In this exercise, the strain along [1-100] under uniaxial stress is varied until the transverse strain of HfS2 (CdI2 type) equals −0.181 % within 0.030 %. The values are calculated with PBE+D3(BJ) using VASP. The search is restricted to the settings at which runs can be performed, namely -2, -1, +1 and +2 %.

At −1 %, the initial run gives 0.171 %.

Because a crystal that is stretched in one direction usually shrinks across it, a result that is too high tells us on which side of the current setting to look. The next run uses +2 % and yields −0.336 %.

Drawing a straight line through the two most recent points, we expect the target at roughly +1.1 %. The closest setting we can use is +1 %. It gives −0.169 %.

This value is close enough to −0.181 %, and the search is complete after three runs.